We look for a crystal among 12 crystals that contain phosphorus with a band gap of 2.00 eV. A result within 0.04 eV counts. Each candidate is calculated on its own with G0W0@PBEsol in VASP. The crystal structures were relaxed with r2SCAN before these calculations.

Below is the known mean atomic mass for each candidate.

```
candidate     structure  mean atomic mass (u)
PtP2               Pa-3                  85.7
AlGa2As2P            Pm                  57.9
AlGaIn2As2P2       Fmm2                  67.3
HfPN3              Amm2                  50.3
Al2InAs2P         I-4m2                  58.3
AlInBP3              Cm                  40.9
GaIn3P4              Pm                  67.3
Ga2In2AsP3         Amm2                  67.1
BPO4                I-4                  17.6
GaInP2            P-4m2                  61.6
Al3GaAs3P           R3m                  50.8
AlGa2P3              Cc                  43.2
```

For crystals that contain phosphorus, earlier results show that the mean atomic mass and the band gap mostly move in opposite ways. So a higher mean atomic mass points to a smaller band gap. I chose candidates with this in mind.

Our first candidate is AlGa2P3, with a calculated band gap of 2.22 eV. Since the result is too high, we look for a higher mean atomic mass. HfPN3 has 50.3 u. Its result is 2.02 eV. This is within the tolerance. So this crystal is the one, found after two runs.